Tuning the volume per atom of CrO3 (Ama2) by strain along [100] under uniaxial stress

The question is which strain along [100] under uniaxial stress brings the volume per atom of CrO3 (Ama2) to 14.73 Å³, within 0.01 Å³. It is answered by PBE+D3(BJ) calculations carried out with VASP. Runs are available at 0, +1, +2 and +3 % and at no intermediate or further settings.

The first run, at 0 %, gives 14.57 Å³. Because stretching a crystal usually gives it more volume, a value that is too low indicates which side to search. The next setting was +2 %, and the result was 14.69 Å³. A linear estimate based on the last two runs gives +2.7 %. This is rounded to the nearest available setting, +3 %, which gives 14.76 Å³. Neither +2 % nor +3 % gives a result within the tolerance, although 14.73 Å³ lies between the two, and no setting lies between them. Of the two, +3 % is closer, with 14.76 Å³. A linear estimate puts the target at about +2.6 %.